## A search among crystals that contain sodium for a given Debye temperature

The following question is considered: which of 8 crystals that contain sodium has a Debye temperature of 477.73 K, within 10.00 K? The Debye temperature is obtained with PBEsol in Quantum ESPRESSO, one candidate after another. Values of the mean nearest-neighbour distance are available from earlier calculations for all candidates and are summarised in the following table.

```
candidate,structure,mean nearest-neighbour distance (Å)
Na2GaH4ClO4,P4/nmm,1.399
Na2YSe2F,Cmmm,2.564
NaTaO2,P6_3/mmc,2.187
KNaTe,P4/nmm,3.237
NaCaP,P-62m,2.883
NaZnF3,cubic perovskite,2.162
NaSnAs,P6_3mc,2.807
NaBiS2,R-3m,2.842
```

For crystals that contain sodium, a larger mean nearest-neighbour distance has mostly been found to go with a lower Debye temperature in earlier results, and the choice of the next candidate is guided accordingly.

The search begins with NaTaO2, and its Debye temperature is found to be 528.54 K.

A crystal with a larger mean nearest-neighbour distance is needed because the last value is too high. The choice falls on NaSnAs (mean nearest-neighbour distance 2.807 Å), which gives 219.80 K.

The value is too low. The next candidate is therefore Na2YSe2F, whose mean nearest-neighbour distance is smaller, at 2.564 Å, and for which 301.24 K is obtained.

The search closes without a crystal being identified. From the values computed so far and from the guiding rule, a mean nearest-neighbour distance between 2.187 Å and 2.564 Å is indicated for the sought crystal. No candidate that remains untried lies within this range. The nearest value, 528.54 K, was found for NaTaO2.